At which pressure does the mean nearest-neighbour distance of In4As3P (R3m) come to 2.5750 Å, within 0.0030 Å? We answer this with PBE+D3 calculations in CP2K. Runs are available at 0, 1, 2 and 4 GPa and at no other setting.

Our first run uses 0 GPa and returns 2.6284 Å. The value so far is too high. Since pressure usually brings the atoms closer together, the search moves to 1 GPa, which gives 2.6134 Å. A straight line through the last two runs reaches the target at about 3.6 GPa. The nearest available setting, 4 GPa, gives 2.5742 Å. With this the search reaches 2.5750 Å within the tolerance and stops.